## A search over biaxial strain in its plane for a target effective electron mass in Mo4Se7S (single layer)

For Mo4Se7S (single layer), we look for the biaxial strain in its plane that gives an effective electron mass of 0.940 mₑ, accepting a deviation of 0.020 mₑ. The runs are done with VASP 6.6.1 at the PBEsol level. Each run must use one of the settings -1, 0, +1 and +2 %. Other settings are not available.

We start at 0 % and obtain 0.678 mₑ. Too low. To learn the direction, we make a second run at -1 %, which yields 0.941 mₑ. This lies within the tolerance around the target of 0.940 mₑ, so the search ends after two runs.